**Search over biaxial strain in the (11-20) plane for a target volume per atom of TaWN2 (P3m1)**

Runs with PBE in VASP were carried out on TaWN2 (P3m1) to find the biaxial strain in the (11-20) plane that gives a volume per atom of 12.73 Å³, within 0.01 Å³. Calculations can be carried out only at the following settings: 0, +1, +2 and +3 %.

A first run was made at 0 %, giving 12.60 Å³. Because stretching a crystal usually gives it more volume, a value that is too low indicates on which side the next setting should lie. The run is therefore made with +1 %. It gives 12.68 Å³. A linear estimate from the last two runs places the target near +1.6 %. The closest available setting is +2 %, where 12.73 Å³ was obtained. The result lies within the tolerance of the target, and no further runs are made. In total, three runs were required.